Searching crystals of four elements for a wanted minimum direct gap

I want to find which of 9 crystals of four elements has a minimum direct gap of 5.0 eV, within 0.2 eV. I calculate the minimum direct gap one candidate at a time with PBE0@PBE in GPAW. The geometries come from an earlier relaxation with PBE+D3(BJ).

The candidates and their mean atomic masses, which are already known:

```
candidate	structure	mean atomic mass (u)
LuAgH2F2	R3m	53.81
RbNaCl2O8	R3m	25.61
W2Mo2SeS7	Pm	71.91
GaIn3Se3S	Pm	85.39
Li2NbPS6	R3	33.01
NaBH4O4	P2_1/c	10.18
Sb2S2IBr	Pmn2_1	85.74
AlGaB2N4	Pmm2	21.79
Ga2In2Se3S	P3m1	79.76
```

The choice is guided by earlier results for crystals of four elements, where a higher mean atomic mass has mostly come with a smaller minimum direct gap.

For Li2NbPS6, the first candidate, I get 2.3 eV. The result is too low. Next is NaBH4O4, whose mean atomic mass is lower at 10.18 u, and it gives 7.8 eV. Drawing a straight line through the two most recent results, the target corresponds to a mean atomic mass of roughly 21.80 u. Of the candidates left, AlGaB2N4 (21.79 u) is nearest, and its result is 5.0 eV. So this is the one, found after three runs.